The aim is to determine the pressure at which the maximum zone-centre phonon frequency without LO shift of CoSi2 (fluorite) reaches 370 cm⁻¹ to within 2 cm⁻¹. The question is addressed through calculations with PBE in Quantum ESPRESSO. Runs were possible at 0, 3, 6 and 12 GPa only, and the discussion below is confined to these settings.

The search begins at 3 GPa, where the result is 341 cm⁻¹. The value lies below the target. To establish the direction of the dependence, the calculation is repeated at 0 GPa, where the result is 330 cm⁻¹. From the last two runs, a linear estimate gives about 10.9 GPa. Of the available settings, 12 GPa lies closest, and it yields 370 cm⁻¹. As this value is within the tolerance of the target, the search is concluded, having required three runs in total.

For reference, the following table lists every run in the sequence in which it was performed.

```
pressure (GPa)  max. phonon at Γ, no LO shift (cm⁻¹)
3                                                341
0                                                330
12                                               370
```